A search was made for the biaxial strain in the (100) plane at which the mean nearest-neighbour distance of CaBr2 (Pnnm) equals 2.8568 Å to within 0.0020 Å, using PBEsol as implemented in VASP. Calculations are available only at -2.4, -1.2, 0, +1.2 and +2.4 %, so the search is confined to these settings.

A first run at 0 % produces 2.8699 Å. It is known that stretching a crystal usually moves its atoms apart. As the result so far was too high, the search continued with −2.4 %, yielding 2.8509 Å.

A linear estimate based on the two most recent runs places the target near −1.7 %, so the next calculation is made at −1.2 %, the closest available setting. It yields 2.8600 Å. The search ended without a suitable setting. The target of 2.8568 Å lies between the results for the neighbouring settings −2.4 % and −1.2 %, but neither comes within the tolerance. The closer of the two is −1.2 %, with 2.8600 Å, and a straight line between the two results reaches the target at about −1.6 %.